This section determines the pressure at which LuNbO4 (P-4m2) attains a minimum direct gap of 2.21 eV, within 0.01 eV, using PBE calculations carried out in Quantum ESPRESSO 7.5. Calculations are available at 0, 5, 15 and 20 GPa and at no other settings.

At 20 GPa, the starting point, the result is 2.23 eV.

The first run was placed at one end of the range of settings, and its result came out too high. Only settings on one side are left to try, so the search moves to 5 GPa, which gives 2.15 eV.

According to a straight line through the two most recent results, the target lies at about 16.2 GPa. Since the nearest setting available is 15 GPa, the next run is made there and gives 2.21 eV.

This lies within the tolerance of the target, and the search ends after three runs.